Formation energy among crystals of three elements

Out of 10 crystals of three elements, which one has a formation energy of -2.074 eV/atom (within 0.080 eV/atom)? To find out, we calculated the formation energy for the candidates one after the other, using PBE+U in VASP 6.6.1.

The table below lists the mean atomic mass of each candidate, which we already know.

```
candidate            mean atomic mass (u)
Fe2Se3O9 (P6_3/m)                   35.19
GdCu3S3 (R-3)                       63.44
MnBO3 (C2/c)                        22.75
GdFe9Ge2 (I4_1/amd)                 67.09
Tl4CoF7 (I-4m2)                     84.12
CrCo6O8 (P-1)                       35.57
Li4Cr5O12 (P-3)                     22.84
VTl6O5 (I4mm)                      113.10
Na10EuSn12 (I-43m)                  78.54
EuOs12C6 (R-3m)                    131.94
```

Previous results for crystals of three elements suggest that the mean atomic mass and the formation energy tend to rise together: a higher mean atomic mass mostly means a higher formation energy. We let this guide our choice.

First we calculated GdCu3S3: -1.059 eV/atom. Since this is too high, the next candidate should have a lower mean atomic mass. We chose Li4Cr5O12 (22.84 u) and got -2.088 eV/atom. Since this is within the tolerance of the target, we can stop here.